**Finding the biaxial strain in the (001) plane that gives VCrS4 (P2/m) a chosen volume per atom**

At what biaxial strain in the (001) plane does the volume per atom of VCrS4 (P2/m) reach 15.84 Å³, within 0.03 Å³? We answer this with calculations using PBE+D3(BJ) in VASP 6.6.1. Only the following settings are available for runs: -2, -1, 0, +1 and +2 %.

The run at -1 % comes first and gives 15.94 Å³. Here stretching a crystal usually gives it more volume. With the value so far too high, that places the next run at -2 %, and the result there is 15.77 Å³. Between -2 % and -1 %, which are adjacent settings, the result crosses the target of 15.84 Å³. Neither of them is within the tolerance, however. Of the two, -2 % comes closest with 15.77 Å³. Drawing a straight line between the two results, we would expect the target at about -1.6 %.